Here the strain along [0001] under uniaxial stress is varied until the volume per atom of AlFeBi2O6 (R3) comes to 11.691 Å³, allowing 0.020 Å³ either way. Each run is a PBEsol calculation in GPAW. Runs can be set up at -3, -1.5, 0, +1.5 and +3 %, but not at any setting other than these.

The first calculation is at 0 % and yields 11.807 Å³. The value so far is too high. Since stretching a crystal usually gives it more volume, the next setting to try is -3 %, which gives 11.569 Å³. From a straight line through the two most recent results, the target should be at about -1.5 %. The run at -1.5 %, as close as possible to that, gives 11.687 Å³. This result is close enough to 11.691 Å³, and the search ends after three runs.